Tuning the longitudinal speed of sound of CdS (zinc blende) by share of Cd replaced by Mg

At which share of Cd replaced by Mg does the longitudinal speed of sound of CdS (zinc blende) equal 6.33 km/s, within 0.10 km/s? The question is answered by PET-OMat-S calculations in UPET. The admissible settings for a run are limited to 0, 25, 50, 75 and 100 %.

Starting at 25 %, the calculation gives 4.42 km/s. The value lies below the target. To establish the direction, a second run is made at 75 %, with the result 5.36 km/s. Since the last step moved toward the target without reaching it, the setting is taken further, to 100 %, giving 6.34 km/s. As this is within the tolerance of the target value, no further runs were made. The search required three runs.

The runs described above are listed in the following table in the order in which they were carried out.

```
share replaced (%)	longitudinal speed of sound (km/s)
25	4.42
75	5.36
100	6.34
```